# Determination of the biaxial strain in the (10-10) plane that gives GaP (wurtzite) a prescribed density

The aim is to establish the biaxial strain in the (10-10) plane for which the density of GaP (wurtzite) lies within 0.005 g/cm³ of 3.969 g/cm³. To this end, runs at several settings were made with SevenNet-0 in SevenNet 0.13.0. Only the settings -0.8, 0, +0.8 and +1.6 % are accessible to calculation.

At 0 %, the starting point, the result is 4.006 g/cm³.

The value obtained so far is too high. Since stretching a crystal usually lowers its density, the next run is made at +0.8 %, which gives 3.971 g/cm³. The deviation from the target is within the tolerance, and the search ends here.